The task is to find the biaxial strain in the (100) plane at which Zn2SiGeN4 (Pc) has a mean nearest-neighbour distance of 1.864 Å, within 0.001 Å. Calculations with PBE in Quantum ESPRESSO provide the answer. For this task, you pick your runs from -0.5, 0, +0.5 and +1 % and from nothing else.

Run one uses -0.5 % and returns 1.856 Å. So far the result is too low. We know that stretching a crystal usually moves its atoms apart. This tells us which side to search, and the next run uses 0 %, which gives 1.860 Å.

From a linear estimate, the target lies at about +0.50 %. You run the nearest setting, +0.5 %, which gives 1.863 Å. The value is within the tolerance, and the search ends after three runs.